The target was a band gap of 1.30 eV for Pb4Te2SeS (Pmm2), within 0.02 eV, reached by varying the biaxial strain in the (010) plane. The calculations used PBE0@PBE in GPAW 26.7.0. The crystal structures had been relaxed with r2SCAN before these calculations. Runs were possible only at -1.6, -0.8, 0, +0.8 and +1.6 %.

The first run, at 0 %, gave 1.48 eV. Too high, but one point did not fix the direction. A second run at +1.6 % gave 1.61 eV.

A linear estimate from the last two runs put the target near -2.22 %. The run at -1.6 %, the closest setting available, gave 1.31 eV. As this lay within the tolerance, the search stopped here, having used three runs.